### The strain along [110] under uniaxial stress needed for a chosen density in LuYCo4 (F-43m)

For LuYCo4 (F-43m), which strain along [110] under uniaxial stress brings the density to 9.271 g/cm³, within 0.005 g/cm³? We calculate it with PET-OMat-S, using UPET 0.3.1. The available runs are at -2, -1, 0, +1 and +2 % only.

Run one, at +2 %: 9.206 g/cm³. The value so far is too low. Since stretching a crystal usually lowers its density, the next setting to try is 0 %, and it gives 9.258 g/cm³. Good direction, not there yet. Going further to −1 % gives 9.282 g/cm³. The target 9.271 g/cm³ falls between the results for −1 % and 0 %, which sit next to each other in the list of settings. Both miss the tolerance. The best we can do is −1 %, with 9.282 g/cm³. Interpolating linearly, the target would be hit at about −0.5 %.